To find the strain along [0001] under uniaxial stress at which ZrTiGe2 (R-3m) attains a volume per atom of 19.079 Å³, within 0.004 Å³, we performed a series of rev-vdW-DF2 calculations with CP2K. Since runs are possible only at -1.6, -0.8, 0, +0.8 and +1.6 %, the answer is restricted to these values.

Starting at 0 %, we obtain 19.043 Å³. It is known that stretching a crystal usually gives it more volume. As the current result was too low, this pointed to +0.8 % as the next setting, and the run there gave 19.066 Å³.

A straight line through the last two results reaches the target at about +1.25 %. The nearest available setting is +1.6 %, which gives 19.088 Å³. Between the neighbouring settings +0.8 % and +1.6 % the result passes the target of 19.079 Å³, yet neither setting gives a value within the tolerance, so the search concluded without a match. The nearer result belongs to +1.6 % (19.088 Å³), and interpolating linearly suggests the target would be met at about +1.27 %.